### Tuning the band gap of Ga2O3 (C2/m) through the biaxial strain in the (001) plane

The aim of this part of the work was to locate the biaxial strain in the (001) plane for which the band gap of Ga2O3 (C2/m) equals 1.718 eV within a tolerance of 0.020 eV. The calculations were carried out with PBE in Quantum ESPRESSO. Since runs are possible only at 0, +1, +2 and +3 %, the answer is restricted to these values.

Starting at 0 %, we obtain 2.007 eV. With the first run at the edge of the range giving too high a value, the search could continue in one direction only, and the run at +2 % then gave 1.718 eV. The result is thus within the tolerance, and the search concluded after two runs in total.